**Looking through sheets that contain bismuth for the right ionisation energy**

Among 16 sheets that contain bismuth, I looked for one with an ionisation energy of 6.8 eV, within 0.1 eV, calculating one at a time with PBE+D3(BJ) in VASP 6.6.1.

Earlier calculations already give the band gap of every candidate, listed below.

\begin{tabular}{lrr}
\hline
candidate & form & band gap (eV) \\
\hline
LiBiCl4 & single layer & 2.92 \\
Bi2Te2Se & parallel, Te over Se & 0.49 \\
Bi2Sb4Te7Se2 & 2 layers & 0.38 \\
MnBiSbTe4 & 2 layers & 0.30 \\
BiSbI6 & single layer & 2.30 \\
BiSbBr6 & single layer & 2.57 \\
Bi4Se5S & 2 layers & 0.52 \\
ZnBi2Se4 & 2 layers & 0.53 \\
BiSbTe3 & 3 layers & 0.34 \\
LaBiS2O & single layer & 0.90 \\
Bi2Se3 & parallel, Se over Se & 0.68 \\
NbBiSe2S2 & single layer & 0.29 \\
Bi3SbTe6 & single layer & 0.92 \\
Bi2S2O & 2 layers & 0.66 \\
BiSb3Te5Se & 2 layers & 0.36 \\
BiSb7Te12 & 2 layers & 0.40 \\
\hline
\end{tabular}

Among sheets that contain bismuth, a larger band gap has mostly gone with a higher ionisation energy in earlier results. That steered which candidate I picked next.

The first candidate was BiSbI6, and its ionisation energy came out as 6.2 eV. Too low, so I picked LiBiCl4, whose band gap of 2.92 eV is larger. Its result was 7.5 eV. The last two results, joined by a straight line, point to a band gap of about 2.59 eV. Among those left, BiSbBr6 is closest with 2.57 eV. Its result was 6.8 eV. That matches the target of 6.8 eV, so the search among the crystals ended here after three runs.